# Selecting from crystals that contain nitrogen by minimum direct gap

Among 13 crystals that contain nitrogen, we looked for a minimum direct gap of 1.3 eV, within 0.1 eV. The minimum direct gap was computed with r2SCAN+D3(BJ) in GPAW for one candidate at a time.

For each candidate, the formation energy is known from earlier calculations, as shown in the following table.

| candidate | formation energy (eV/atom) |
|---|---|
| LiMgN (half-Heusler) | -0.832 |
| CaMg2SbN (P4/mmm) | -0.949 |
| InB3As2N2 (Imm2) | 0.273 |
| InBN2 (Pmm2) | -0.021 |
| InB3PN3 (Pmm2) | -0.127 |
| GaN (zinc blende) | -0.651 |
| GaN (NiAs type) | -0.130 |
| ZnSnN2 (P2_1/c) | -0.066 |
| ZrHf2TiBr4N4 (Fmm2) | -1.925 |
| Al3B5N8 (Amm2) | -0.988 |
| AlB7N8 (Cm) | -1.204 |
| SnH4N2F2 (C2/m) | -1.103 |
| B2PN (Cmm2) | -0.282 |

Earlier results for crystals that contain nitrogen show that those with a higher formation energy mostly have a smaller minimum direct gap. We used this to guide the choice.

SnH4N2F2 was calculated first. It gives 3.9 eV. The value is too high. The next candidate, InB3As2N2, has a higher formation energy of 0.273 eV/atom and gives 1.2 eV. This crystal meets the target of 1.3 eV, and the search ends.